Choice of biaxial strain in the (0001) plane for a set strain normal to the plane of LiLa2FeO6 (R-3)

The question is at which biaxial strain in the (0001) plane the strain normal to the plane of LiLa2FeO6 (R-3) reaches 1.5 %, within 0.3 %. Calculations with CHGNet 0.3.0 in the chgnet package answer it. The permitted settings are -2.4, -1.2, +1.2 and +2.4 %. Runs at other settings are not possible.

At +1.2 % the result is -1.1 %. It is known that a crystal that is stretched in a plane usually gets thinner across it. The value reached so far is too low. The next run therefore uses -1.2 %. Its result is 1.0 %.

The trend is right but incomplete. The run at -2.4 %, further along, gives 2.3 %. The settings -2.4 % and -1.2 % are neighbours among those available. The target of 1.5 % lies between their results. Neither result is within the tolerance. The closer of the two is -1.2 %, with 1.0 %. A straight line between the two results reaches the target at about -1.7 %.